The biaxial strain in the (001) plane giving MgTe (rock salt) a minimum direct gap of 2.199 eV (within 0.009 eV) is sought. Each run uses PBE in Elk 10.4.9. Input structures: relaxed with PBEsol. Runs are available only at 0, +0.5, +1 and +1.5 %.

Initial setting 0 %, result 2.325 eV. Result of the first run is above the target. That run already sat at the limit of the range, so the search can only move one way. +0.5 % gives 2.262 eV.

Estimate by straight line: +1.00 %. Next run at +1 %: 2.200 eV. That meets the tolerance. No further runs needed.